This search looks for a maximum zone-centre phonon frequency without LO shift of 255.71 cm⁻¹, within 20.00 cm⁻¹, among 10 crystals of four elements. Each candidate is calculated in turn, using MACE-MPA-0 in MACE. For each candidate, the mean nearest-neighbour distance is known from earlier calculations. The table shows these values.

<table>
<tr><th>candidate</th><th>structure</th><th>mean nearest-neighbour distance (Å)</th></tr>
<tr><td>Na2BeSiO4</td><td>Pc</td><td>1.8211</td></tr>
<tr><td>Mg3GaAu3Sb</td><td>R3m</td><td>2.7459</td></tr>
<tr><td>CsCa4AsO3</td><td>P-6m2</td><td>2.4239</td></tr>
<tr><td>Ga4Te2SeS</td><td>Pm</td><td>2.4863</td></tr>
<tr><td>LaYAl2O6</td><td>P-3m1</td><td>1.9599</td></tr>
<tr><td>TiSnPb2O6</td><td>I4/m</td><td>2.1299</td></tr>
<tr><td>Cd4HgTe3S2</td><td>Cm</td><td>2.6696</td></tr>
<tr><td>Fe2CoNiB2</td><td>Fmm2</td><td>2.1395</td></tr>
<tr><td>Ni6IrRuSi8</td><td>Pm</td><td>2.3097</td></tr>
<tr><td>FeCo2Ni4Pt</td><td>P-4m2</td><td>2.5136</td></tr>
</table>

In earlier results for crystals of four elements, the mean nearest-neighbour distance and the maximum zone-centre phonon frequency without LO shift mostly move in opposite directions. A larger mean nearest-neighbour distance points to a lower maximum zone-centre phonon frequency without LO shift. This guides the search.

We start with Ga4Te2SeS. It gives 304.36 cm⁻¹.

This is too high. So a crystal with a larger mean nearest-neighbour distance is next: FeCo2Ni4Pt, with 2.5136 Å. It gives 241.57 cm⁻¹.

This is the crystal the search looked for.